At which share of S replaced by Se does the lattice parameter a of WS2 (single layer) come to 3.2046 Å, within 0.0070 Å? Calculations with SevenNet-0 in SevenNet are used to answer this. Calculations are available only at the following settings: 0, 16.7, 66.7, 83.3 and 100 %.

At 83.3 %, the first run yields 3.2985 Å. The value is too high. As a single run gives no direction, a second is made at 66.7 %, giving 3.2733 Å. Drawing a straight line through the last two results gives about 21 % for the target. The run is made at 16.7 %, the nearest available setting, and yields 3.2071 Å. The result agrees with the target of 3.2046 Å within the tolerance, so the search stops here.